## Finding a crystal with a given minimum direct gap among crystals of space group P3m1

Target: a minimum direct gap of 0.336 eV, within 0.060 eV, from a pool of 12 crystals of space group P3m1. Each run covers one candidate, using r2SCAN+D3(BJ) in GPAW. All crystal structures used here come from an earlier relaxation with PBEsol.

For guidance, the known mean atomic mass of every candidate is listed here.

\begin{tabular}{lr}
\hline
candidate & mean atomic mass (u) \\
\hline
AlGaInP3 & 50.7 \\
AlGaInSb3 & 96.1 \\
Al2GaAs2P & 50.8 \\
Be3Cd3Se5S & 65.9 \\
MgZnCdS3 & 49.7 \\
AlGaInN3 & 42.3 \\
Zn2Cd2SeS3 & 66.3 \\
BaAlSiH & 48.4 \\
HgZnTe2 & 130.3 \\
HgCdTe2 & 142.1 \\
AlGaInAs3 & 72.7 \\
Zn2Hg2SeS3 & 88.4 \\
\hline
\end{tabular}

For crystals of space group P3m1, earlier results mostly pair a higher mean atomic mass with a smaller minimum direct gap. Candidates are picked with this in mind. We start with AlGaInP3, which gives 1.554 eV. With the result too high, we turn to AlGaInSb3, which has a higher mean atomic mass (96.1 u). Result: 0.262 eV. A linear estimate based on the last two results gives a mean atomic mass of about 93.5 u. Of the remaining crystals, Zn2Hg2SeS3 is closest at 88.4 u, and its result is 0.322 eV. The search is therefore over: this crystal meets 0.336 eV.